Search over biaxial strain in the (001) plane for Ga5In3N8 (Pm), target density 6.452 g/cm³ within 0.006 g/cm³, using PBEsol in VASP 6.6.1. Only 0, +0.5, +1 and +1.5 % are available as settings.

Start at 0 %, giving 6.535 g/cm³.

The value is too high. Since stretching a crystal usually lowers its density, the next setting is +0.5 %, which gives 6.494 g/cm³.

By a linear estimate the target lies at about +1.01 %. Next run at +1 %, the nearest setting: 6.453 g/cm³.

That meets the target of 6.452 g/cm³ within tolerance after three runs. Search complete.